Which of 13 crystals that contain nitrogen has a density of 2.81 g/cm³, within 0.10 g/cm³? The density is calculated for one candidate at a time with r2SCAN+D3(BJ) in VASP. The table gives the known mean atomic mass of all candidates.

```json
[
  {"candidate": "AlGaBN3 (Cm)", "mean atomic mass (u)": 25},
  {"candidate": "AlBPN (I2_12_12_1)", "mean atomic mass (u)": 21},
  {"candidate": "InB3N4 (Imm2)", "mean atomic mass (u)": 25},
  {"candidate": "In3B5N8 (P3m1)", "mean atomic mass (u)": 32},
  {"candidate": "H3C4S2NO (P-1)", "mean atomic mass (u)": 13},
  {"candidate": "InB3P2N2 (P2_1/m)", "mean atomic mass (u)": 30},
  {"candidate": "NbNCl (Pmn2_1)", "mean atomic mass (u)": 47},
  {"candidate": "AlB5P3N3 (Amm2)", "mean atomic mass (u)": 18},
  {"candidate": "Ga3AlN4 (P-43m)", "mean atomic mass (u)": 37},
  {"candidate": "ScB5N6 (P3m1)", "mean atomic mass (u)": 15},
  {"candidate": "Ga3AlN4 (Pm)", "mean atomic mass (u)": 37},
  {"candidate": "Ga2As3P4N3 (P3m1)", "mean atomic mass (u)": 44},
  {"candidate": "CuC2N3 (Cmcm)", "mean atomic mass (u)": 22}
]
```

Earlier results for crystals that contain nitrogen show that those with a higher mean atomic mass mostly have a higher density. This guides the choice of the next candidate.

The first run is for InB3P2N2 and gives 3.56 g/cm³. Because the last result exceeds the target, AlGaBN3 is taken next for its lower mean atomic mass of 25 u. Its result is 4.47 g/cm³. This runs against the rule of thumb: the result for AlGaBN3 lies further from the target. The mean atomic mass is therefore not the only thing that matters, and the search proceeds. Because the last result exceeds the target, ScB5N6 is taken next for its lower mean atomic mass of 15 u. Its result is 2.42 g/cm³. A straight line through the last two results puts the target at a mean atomic mass of about 17 u. Of the remaining candidates, AlB5P3N3 comes nearest (18 u), and it gives 2.31 g/cm³. AlB5P3N3 takes the value further from the target, not closer, which shows that the mean atomic mass is only part of the picture. The search carries on. Since the value is too low, the next crystal should have a higher mean atomic mass. The choice is CuC2N3, at 22 u, and it yields 2.82 g/cm³. This crystal is the one that was looked for, so the search ends here.